**Dependence of the band gap of LiZnP (half-Heusler) on the biaxial strain in the (111) plane and choice of a working point**

For LiZnP (half-Heusler), the biaxial strain in the (111) plane is to be found at which the band gap comes to 1.886 eV ± 0.010 eV. Each setting is calculated with LMBJ in VASP 6.6.1. Lattice and atomic positions were taken from an earlier relaxation carried out with r2SCAN. Calculations are available only at the following settings: -3, -2, -1 and 0 %.

Run 1 is made at 0 %. It gives 2.011 eV.

The value obtained at the extreme setting used first is too high. This leaves only the settings on one side to be examined, beginning with -2 %, for which the calculation gives 1.883 eV.

The result lies close enough to the target of 1.886 eV, and the search stops after two runs.